## Control of mean nearest-neighbour distance in La2SO2 (P-3m1) by strain along [1-100] under uniaxial stress

For La2SO2 (P-3m1), we seek the strain along [1-100] under uniaxial stress that yields a mean nearest-neighbour distance of 2.541 Å to within 0.001 Å, by means of r2SCAN calculations in VASP 6.6.1. The search is restricted to the discrete settings -3, -2, -1 and 0 %.

At -3 %, the first run returns 2.512 Å. The present value is too low. Because stretching a crystal usually moves its atoms apart, the appropriate next setting is -1 %, and this yields 2.537 Å.

The last step went the right way but stopped short of the target, so 0 % is tried next, returning 2.541 Å. The result agrees with 2.541 Å to within the tolerance, so the search ends here, after three runs in total.